Suppose we need a density of 3.28 g/cm³, within 0.10 g/cm³, and have 13 crystals that contain sulfur to choose from. Using PBEsol in Quantum ESPRESSO, we calculate the density of one candidate after another. The mean atomic mass of every candidate is already known:

```
candidate          mean atomic mass (u)
NaNbS3 (R3c)                       42.4
CuAgHgGeS4 (Ama2)                  71.6
NaNbS2 (P6_3/mmc)                  45.0
BeSe4S (I-4)                       59.5
CdS (wurtzite)                     72.2
Mg2Ag2CS (P4mm)                    51.4
Cs2SBrF6 (Fm-3m)                   49.2
LiInS2 (P3m1)                      46.5
In5Te3S2 (I4/mmm)                 102.1
Y2Nb2SeSN4 (P3m1)                  53.1
Ga2GeS4 (I-4m2)                    48.6
CsKZnS2O6 (R3m)                    36.1
ZnAg2SnS4 (I-42m)                  66.0
```

Earlier results show a rule for crystals that contain sulfur: if the mean atomic mass is higher, the density is mostly higher too. The choice follows this rule.

1. Starting with In5Te3S2, we get a density of 6.42 g/cm³.
2. Since the value is too high, the next candidate has a lower mean atomic mass: NaNbS3 with 42.4 u, giving 3.35 g/cm³.

That matches 3.28 g/cm³ closely enough, and we have found our crystal.